Screening of crystals with the half-Heusler structure for a target shear modulus

Among 14 crystals with the half-Heusler structure, a crystal with a shear modulus of 31 GPa, within 3 GPa, is sought. Candidates are calculated one after the other with PBEsol in GPAW.

Values of formation energy from earlier calculations are given below for each candidate.

```
candidate  formation energy (eV/atom)
LiAlGe                         -0.287
MgAuSn                         -0.492
ZnCuP                          -0.097
LiMgSn                         -0.121
NaZnP                          -0.230
LiInGe                         -0.260
LiHgAs                         -0.352
ZrCoAs                         -0.943
MnNiSb                         -0.161
BaMgGe                         -0.362
YNiBi                          -0.751
AlGaCu                         -0.153
TiCoAs                         -0.899
YNiSb                          -0.961
```

Among crystals with the half-Heusler structure, a higher formation energy has mostly been found together with a lower shear modulus in earlier results. The choice of the next candidate is guided by this. A first calculation was made for YNiSb, giving 63 GPa. That is too high, so the next candidate should have a higher formation energy: MgAuSn, with a formation energy of -0.492 eV/atom. It gives 31 GPa. The target of 31 GPa is met by this crystal, so the search is ended here.